**Worked example: the pressure at which RuO4 (P-43n) reaches a given lattice parameter a**

The task is to find the pressure at which RuO4 (P-43n) has a lattice parameter a of 8.2008 Å, within 0.0100 Å. Each trial is an r2SCAN+D3(BJ) calculation in VASP 6.6.1. The calculations can be carried out only at the following settings: 0, 0.5, 1 and 2 GPa.

At 0 GPa the calculation gives 8.3442 Å.

It is known that pressure usually shortens the lattice parameters. With the present result too high, that points us towards 1 GPa, and the calculation there gives 8.1997 Å. This is within the tolerance, so the search stops here.